# Films that contain cadmium: crystal with a given work function

Question: which of the 12 films that contain cadmium has a work function of 4.2 eV, within 0.1 eV? The work function is calculated with PBE in VASP 6.6.1, one candidate at a time. The mean nearest-neighbour distance of each candidate is known from earlier calculations:

<table>
<tr><th>candidate</th><th>crystal structure</th><th>film</th><th>mean nearest-neighbour distance (Å)</th></tr>
<tr><td>Mg3Zn5Cd2(100)</td><td>–</td><td>8 Å, Cd at the surface</td><td>2.7653</td></tr>
<tr><td>Zr10Zn3Cd2(100)</td><td>–</td><td>8 Å, Cd at the surface</td><td>2.9523</td></tr>
<tr><td>MgCd3(111)</td><td>–</td><td>10 Å, Cd at the surface</td><td>3.1433</td></tr>
<tr><td>CdO(110)</td><td>rock salt</td><td>6.8 Å</td><td>2.2760</td></tr>
<tr><td>MnCdTe2(11-20)</td><td>P-3m1</td><td>6.4 Å</td><td>2.7497</td></tr>
<tr><td>MgCd(110)</td><td>–</td><td>8 Å, Cd at the surface</td><td>2.9796</td></tr>
<tr><td>Cd2P3Cl(001)</td><td>C2/c</td><td>15.1 Å</td><td>2.4120</td></tr>
<tr><td>CdAuSb(110)</td><td>half-Heusler</td><td>9.4 Å</td><td>2.8340</td></tr>
<tr><td>Mg5Cd(010)</td><td>C2/m</td><td>4.8 Å</td><td>3.0489</td></tr>
<tr><td>CdAg2(001)</td><td>Immm</td><td>9.0 Å</td><td>2.8880</td></tr>
<tr><td>CdHg(11-20)</td><td>R-3m</td><td>10.6 Å</td><td>3.0398</td></tr>
<tr><td>MgZn2CdO4(010)</td><td>Amm2</td><td>8.0 Å</td><td>1.8626</td></tr>
</table>

In earlier results for films that contain cadmium, the work function is mostly smaller where the mean nearest-neighbour distance is larger. This is used to select among the candidates. First candidate: MnCdTe2(11-20), with a work function of 4.9 eV. Too high, so a crystal with a larger mean nearest-neighbour distance is next: MgCd3(111), with mean nearest-neighbour distance 3.1433 Å. It gives 3.9 eV. The linear estimate for the mean nearest-neighbour distance is about 3.0252 Å, and of the remaining candidates CdHg(11-20) comes nearest, with 3.0398 Å. It gives 4.0 eV. Estimate (straight line, last two results): mean nearest-neighbour distance of 2.8328 Å. Remaining candidate closest to it: CdAuSb(110), 2.8340 Å. Result: 4.3 eV. The result matches the target 4.2 eV, so this is the crystal looked for. The search stops after four runs.